Search for the thickness of a film with (001) faces that gives BaS (rock salt) the wanted band gap

The aim is to find the thickness of a film with (001) faces at which BaS (rock salt) has a band gap of 2.13 eV (within 0.01 eV), using PBE calculations carried out with VASP. Runs are restricted to 9.6, 12.9, 16.1 and 19.3 Å.

Starting at 19.3 Å, the calculation yields 2.11 eV. Here the opening run sat at a limit of the range and came out too low. The search therefore turns to the remaining side, where 16.1 Å gives 2.13 eV. With this value inside the tolerance, the search is complete.